For 14 crystals of two elements, the transverse speed of sound is not yet known. The crystal that reaches 3.72 km/s, within 0.10 km/s, is located by calculating the candidates successively with HSE06 in the unnamed plane-wave code. The volume per atom of each candidate, known from earlier calculations, is listed in the table below.

| candidate | volume per atom (Å³) |
|---|---|
| ScN (zinc blende) | 14.383 |
| InMo3 (P4/mmm) | 16.871 |
| Mo3Ge (Pm-3n) | 14.808 |
| TaNb (R-3m) | 18.412 |
| NiMo3 (Pm-3n) | 14.118 |
| CO2 (I-42d) | 7.545 |
| NiB (Cmcm) | 7.831 |
| NbMo3 (Immm) | 15.929 |
| AlPd (CsCl type) | 14.217 |
| Rb2O (antifluorite) | 25.901 |
| Mg2C (antifluorite) | 13.227 |
| Ta3Pt (Pm-3n) | 17.195 |
| TiRh7 (Fm-3m) | 13.602 |
| Pt4Mo (I4/m) | 14.998 |

The choice follows a trend seen in earlier results for crystals of two elements, in which a larger volume per atom mostly goes with a lower transverse speed of sound. The first candidate is Pt4Mo, for which the transverse speed of sound comes out as 2.45 km/s. This is too low, so a crystal with a smaller volume per atom is taken next: Mg2C, whose volume per atom is 13.227 Å³. It gives 5.91 km/s. Drawing a straight line through the last two points, one expects the target at a volume per atom of roughly 14.348 Å³. ScN, with 14.383 Å³, lies nearest to this and yields 3.85 km/s. Being too high, this result points to a crystal with a larger volume per atom. The choice falls on Mo3Ge (14.808 Å³), which yields 3.72 km/s. This value agrees with the target of 3.72 km/s within the tolerance, so this crystal is the one sought.